## Screening crystals that contain scandium by mean nearest-neighbour distance

Using SevenNet-l3i5 in SevenNet 0.13.0, I calculate the mean nearest-neighbour distance of one candidate at a time until one of 8 crystals that contain scandium reaches 2.7201 Å, within 0.0300 Å. The table below gives the mean atomic mass of each candidate, which is known in advance.

| candidate | structure | mean atomic mass (u) |
|---|---|---|
| KScO2 | R-3m | 29.01 |
| Sc2AlN3 | I4/mmm | 26.49 |
| ScAuGe | P6_3mc | 104.85 |
| ScTaFeRu | P4mm | 95.71 |
| ScHfN2 | P4/nmm | 62.87 |
| ScGaCuO4 | R3m | 34.60 |
| Sc2InN3 | P-3m1 | 41.13 |
| YSc2AlO6 | P-6m2 | 30.18 |

I choose the next candidate using a trend from earlier results: in crystals that contain scandium, a higher mean atomic mass mostly comes with a larger mean nearest-neighbour distance. The first candidate is YSc2AlO6. Its mean nearest-neighbour distance comes out as 2.0328 Å. To bring the value up, I go to a crystal with a higher mean atomic mass: ScAuGe (104.85 u). It gives 2.7013 Å. The result for ScAuGe, 2.7013 Å, lies within the tolerance, so I stop here.